## A crystal with a set mean nearest-neighbour distance among crystals that contain cobalt

Goal: among 14 crystals that contain cobalt, one with a mean nearest-neighbour distance of 2.428 Å, within 0.010 Å. Candidates run one by one with PBEsol in VASP. Known mean atomic mass of the candidates:

```
candidate     structure  mean atomic mass (u)
MgCo2Si         Heusler                  42.6
Hf3Co2RuB3         Amm2                  87.4
Ti3Co3SiGe2         P-6                  54.9
BaCoPtAs2         I-4m2                 108.2
CoCu               Amm2                  61.2
La2Ga8Co         P4/mmm                  81.3
Fe3Co3Ni4Pd2         Cm                  66.0
Co3RuSi4             R3                  48.8
HfCoNiSi2        P4/nmm                  70.5
CoW                R-3m                 121.4
KLaCo2O6         P4/mmm                  39.2
ZnCoTe2           P-4m2                  94.9
Co3Ni3Cu2          P4mm                  60.0
Co4Se5S3             R3                  60.6
```

For crystals that contain cobalt, earlier results link a higher mean atomic mass mostly to a larger mean nearest-neighbour distance, which guides the next choice.

Start with Co4Se5S3. Its mean nearest-neighbour distance is 2.297 Å. That is too low, so the next candidate has a higher mean atomic mass: La2Ga8Co, with 81.3 u. It gives 2.792 Å. The last two results, joined by a straight line, reach the target at a mean atomic mass of approximately 66.1 u. The next candidate is therefore Fe3Co3Ni4Pd2 (66.0 u), giving 2.479 Å. Linear estimate from the last two results: mean atomic mass about 63.5 u. Closest remaining is CoCu, at 61.2 u, giving 2.434 Å. That meets the target. The search ends with this crystal after four runs.